Here the target is a longitudinal speed of sound of 3.6 km/s, within 0.1 km/s. There are 13 crystals that contain antimony to choose from. We work through them one at a time with SevenNet-0 in SevenNet 0.13.0.

We start from the mean atomic mass, which is known for all candidates:

| candidate | mean atomic mass (u) |
|---|---|
| PbSb2O6 (P-31m) | 60.7 |
| Ti2FeCoSb2 (R3m) | 75.7 |
| Al5Ga3SbP7 (Cm) | 42.7 |
| Al2GaInSb4 (I-42m) | 90.7 |
| In2SbP (P3m1) | 95.6 |
| In3SbAsP (P3m1) | 95.4 |
| AlGaBiSb (Pmm2) | 106.9 |
| Pd3Sb4 (C2/m) | 115.2 |
| MgZrNi2Sb2 (R3m) | 79.4 |
| In2SbP (P4/mmm) | 95.6 |
| AlGa2Sb3 (P3m1) | 88.6 |
| In2SbP (R3m) | 95.6 |
| Al4GaB3Sb8 (Cm) | 74.0 |

Earlier results for crystals that contain antimony show a pattern. Those with a higher mean atomic mass mostly have a lower longitudinal speed of sound. This guides our choice.

Start with MgZrNi2Sb2. The calculated longitudinal speed of sound is 4.6 km/s. That is too high. So we pick a crystal with a higher mean atomic mass: In2SbP (P3m1), whose mean atomic mass is 95.6 u. It gives 3.2 km/s. A straight line through the last two results puts the target at a mean atomic mass of about 91.0 u. Of the candidates left, Al2GaInSb4 comes nearest, at 90.7 u, and it gave 3.6 km/s. That is the crystal we wanted. It took three runs.